Zn4CdO5 (Cm): adjusting biaxial strain in the (001) plane to reach a set strain normal to the plane

Runs with MACE-MPA-0 in MACE search for the biaxial strain in the (001) plane that brings the strain normal to the plane of Zn4CdO5 (Cm) to −0.947 %, within 0.200 %. Runs are possible only at -1.6, -0.8, +0.8 and +1.6 %.

At −1.6 %, the first result is 2.120 %. Because a crystal that is stretched in a plane usually gets thinner across it, a value that is too high calls for a move toward −0.8 %. There the result is 1.058 %. The last two results, joined by a straight line, point to about +0.71 %. At +0.8 %, the closest setting, the value is −1.070 %. Here the search ends, since the result is within the tolerance.